At what pressure is the band gap of ZrHfO4 (Cmmm) equal to 3.897 eV, within 0.010 eV? PBE calculations in FLEUR give the answer. Before these calculations, each structure was relaxed with PBEsol. The available settings are 0, 4, 8 and 12 GPa, and no others can be run.

The search starts at 0 GPa, with a result of 3.707 eV.

Starting at the extreme setting left a value that is too low. Every remaining setting lies on one side. The next run uses 8 GPa and gives 3.838 eV.

By a straight line through the last two points, the target lies at about 11.6 GPa. 12 GPa is the nearest setting and gives 3.900 eV.

That result is close enough to 3.897 eV. The search stops after three runs.